Calculations with SIESTA 5.4.2 at the LDA level were carried out candidate by candidate to find which of 8 crystals of the Cu3Au type has a Debye temperature of 367 K within 10 K.

From earlier calculations, the volume per atom is available for all candidates. These values are listed below.

```
candidate  volume per atom (Å³)
Au3Sn                      18.2
PdPt3                      14.6
ScSi3                      14.8
Mg3Sn                      21.4
PdIr3                      13.9
AgMo3                      15.1
FeNi3                      10.2
Mg3P                       18.4
```

Earlier results for crystals of the Cu3Au type show that those with a larger volume per atom mostly have a lower Debye temperature. This guides the choice among the candidates. For the first candidate, Mg3Sn, the calculation gives 336 K. The value lies below the target, and the next candidate, Mg3P, has a smaller volume per atom of 18.4 Å³. It yields 361 K. This crystal is therefore the one that was looked for, and the search ends after two runs.